Biaxial strain in the (11-20) plane as a control on the density of AlGaIn2O6 (P-6m2)

This section traces a search for the biaxial strain in the (11-20) plane at which the density of AlGaIn2O6 (P-6m2) equals 5.973 g/cm³, within 0.010 g/cm³, based on MACE-MPA-0 calculations performed in MACE 0.3.16. It should be kept in mind that the calculations were restricted to -2, -1, 0, +1 and +2 %.

Starting at 0 %, the result is 6.031 g/cm³. The current value is too high, and the physics offers a clear guide here: stretching a crystal usually lowers its density. Following this, the search turns to +1 %, where the value is 5.969 g/cm³. The value falls within the tolerance, and the search stops here, having used two runs. To reach exactly 5.973 g/cm³, an interpolation between the runs suggests a setting of about +0.94 %.